The task is to find, among 14 films with (10-10) faces, one with an ionisation energy of 5.0 eV, within 0.1 eV. Candidates are calculated one by one with PBE in CP2K. These calculations start from structures already relaxed with PBEsol. For each candidate, the band gap is known from earlier calculations. The table shows these values.

| candidate | crystal structure | film | band gap (eV) |
|---|---|---|---|
| Ge(10-10) | P6_3/mmc | 10.4 Å, H-capped | 0.7 |
| CsRbCl2(10-10) | P-3m1 | 16.0 Å | 4.5 |
| AlInO3(10-10) | P6_3/mmc | 11.3 Å | 1.3 |
| LiAgCl2(10-10) | R-3m | 5.4 Å | 2.6 |
| CuCl(10-10) | wurtzite | 6.4 Å | 1.4 |
| ZrSiC2(10-10) | P6_3mc | 8.5 Å | 0.2 |
| ScAl3In2N6(10-10) | P31m | 14.8 Å | 1.7 |
| BaNaP(10-10) | P-62m | 6.8 Å | 0.5 |
| GaF3(10-10) | R-3c | 4.3 Å | 4.3 |
| HgSe(10-10) | P3_121 | 9.8 Å | 1.0 |
| Al6SbAs3P2(10-10) | P31m | 18.1 Å | 1.5 |
| SiC(10-10) | wurtzite | 13.3 Å, H-capped | 2.7 |
| ZnO(10-10) | wurtzite | 5.6 Å | 1.4 |
| Sc2Al3InN6(10-10) | P31m | 14.8 Å | 2.1 |

Earlier results for films with (10-10) faces show that a larger band gap mostly goes with a higher ionisation energy. This guides the choice among these candidates.

1. First comes ScAl3In2N6(10-10). The calculated ionisation energy is 5.4 eV.
2. Since the result is too high, the next choice is CuCl(10-10), with a smaller band gap of 1.4 eV. The calculation gives 5.0 eV.

This crystal meets the target. No further candidates are needed.